## Thickness of a film with (100) faces required for a target minimum direct gap in HfO2 (P4_2/nmc)

For HfO2 (P4_2/nmc), the thickness of a film with (100) faces giving a minimum direct gap of 4.221 eV, within 0.060 eV, was sought. The runs used HSE06@PBE in GPAW 26.7.0. The calculations used structures previously relaxed with PBEsol. Runs were available for 5.3, 8.9, 12.4 and 16 Å, and only for these.

At 16 Å, the starting point, the result was 5.425 eV. Next came 8.9 Å, which gave 4.962 eV. It was chosen because the first run, made at an extreme setting, had given a value that was too high, leaving settings on one side only. Moving in the same direction, the next run was at 5.3 Å, which gave 4.215 eV. This lay close enough to 4.221 eV, and the search was ended after three runs.